For Cu2HgGeS4 (I-42m), the biaxial strain in the (100) plane is sought at which the volume per atom equals 20.17 Å³ to within 0.03 Å³. The runs were made in the unnamed code with HSE06. Runs are possible at -2, -1, 0, +1 and +2 % and at no other settings.

A first run was made at -2 %, giving 19.85 Å³. The value obtained so far is too low. Since stretching a crystal usually gives it more volume, the next run is made with -1 %, which gives 20.02 Å³. According to a straight line through the last two points, the target lies at about -0.1 %. A run at the nearest setting, 0 %, yielded 20.18 Å³. As the target is reached within the tolerance, the search is stopped. Three runs were made in all.